At which pressure does the volume per atom of AuSb2 (Pa-3) come to 23.01 Å³, within 0.09 Å³? Calculations with LDA, run in SIESTA 5.4.2, are used to find out. Calculations are available only at 0, 2, 4 and 8 GPa.

At 4 GPa, the first calculation gives 23.84 Å³.

At this stage the result is too high. It is known that pressure lowers the volume per atom, so the search moved to 8 GPa, which gave 23.05 Å³. This lies within the tolerance, so the search ends here.